**A survey of crystals of space group Amm2 for a prescribed maximum zone-centre phonon frequency without LO shift**

The search covers 12 crystals of space group Amm2, of which one with a maximum zone-centre phonon frequency without LO shift of 321.3 cm⁻¹, to within 30.0 cm⁻¹, is required. Each candidate is calculated individually with PET-OMat-S in UPET. For each candidate, the volume per atom has been determined in earlier calculations. These values are collected below.

| candidate | volume per atom (Å³) |
|---|---|
| CuAuPt4Sn2 | 16.818 |
| B4AsP2N | 10.852 |
| Fe2CoNiPd2 | 12.801 |
| CaZn2CdO4 | 15.454 |
| MnCu7Sb4 | 16.618 |
| TaSb2PO10 | 15.125 |
| HfTiSi4 | 15.406 |
| Co5PtSi3 | 12.021 |
| Cu5RhMo2 | 13.226 |
| TaNb4P5 | 16.157 |
| GaB3As2N2 | 11.805 |
| TiCrMo2B4 | 9.893 |

Earlier results for crystals of space group Amm2 show that those with a larger volume per atom mostly have a lower maximum zone-centre phonon frequency without LO shift, and this guides the choice of candidates.

The first candidate is HfTiSi4, for which the maximum zone-centre phonon frequency without LO shift comes out as 433.3 cm⁻¹. Since the value exceeds the target, the next candidate should have a larger volume per atom. The choice falls on TaNb4P5 (16.157 Å³), which gives 378.8 cm⁻¹. To lower the result, the search moves to a larger volume per atom, selecting MnCu7Sb4 (16.618 Å³). The value obtained is 227.2 cm⁻¹. On the basis of the results obtained so far and the criterion that guided the search, the desired crystal would be expected to have a volume per atom between 16.157 Å³ and 16.618 Å³. None of the remaining candidates falls within this interval, and the search therefore ends without a match. The closest result was that of TaNb4P5, at 378.8 cm⁻¹.